# Band gap of Al3InN4 (P3m1) as a function of strain along [0001] under uniaxial stress

The aim is to find the strain along [0001] under uniaxial stress at which the band gap of Al3InN4 (P3m1) reaches 1.697 eV, within 0.010 eV. This is determined with revPBE calculations in SIESTA. Structural relaxation had been carried out beforehand with PBEsol. Runs are available at -3.6, -2.4, -1.2 and 0 % and at no intermediate or further settings.

At 0 %, the first calculation gives 1.596 eV. With the first run at the edge of the range giving too low a value, the search could only move in one direction. -1.2 % was therefore used next and gave 1.704 eV. This is sufficiently close to the target of 1.697 eV, so the search ends after two runs.